We search for the share of Hf replaced by Nb that brings the volume per atom of Zr2Hf3N5 (C2/m) to 11.947 Å³ ± 0.020 Å³. All runs use SevenNet-0 in SevenNet. The available settings are 0, 33.3, 66.7 and 100 %. No other settings can be run.

At 66.7 %, the first run gives 11.767 Å³. The value is below the target. To find the direction, we run at 100 % and get 11.580 Å³.

A linear estimate from the last two runs puts the target near 35 %. We run at 33.3 %, the closest setting, and get 11.842 Å³. Drawing a straight line through the last two results gives about 7 %. At 0 %, the nearest setting, the result is 11.939 Å³. That is close enough to 11.947 Å³. No further runs are needed.